This search looks for the pressure giving LaP (rock salt) a volume per atom of 26.75 Å³, with a tolerance of 0.10 Å³. Each run is a MACE-MPA-0 calculation in MACE. Only 0, 2, 4 and 8 GPa are on offer as run settings.

Starting at 2 GPa, the result is 27.02 Å³.

Because pressure lowers the volume per atom, and the current value is too high, 4 GPa is the setting to try next. It gives 26.35 Å³.

No setting hits the target. 2 GPa and 4 GPa are neighbours and 26.75 Å³ lies between their results, but neither is within the tolerance. Closest is 2 GPa at 27.02 Å³. A straight line between the two reaches 26.75 Å³ at about 2.8 GPa.